Find, with PBEsol in VASP, the pressure that gives MgZn3O4 (Cm) a density of 5.155 g/cm³ within 0.010 g/cm³. Only the settings 0, 2.5, 5 and 7.5 GPa are available for runs.

A first run at 0 GPa yields 4.980 g/cm³. Because pressure raises the density, a value that is too low calls for 5 GPa. Result: 5.149 g/cm³. This lies within the tolerance. Done after two runs.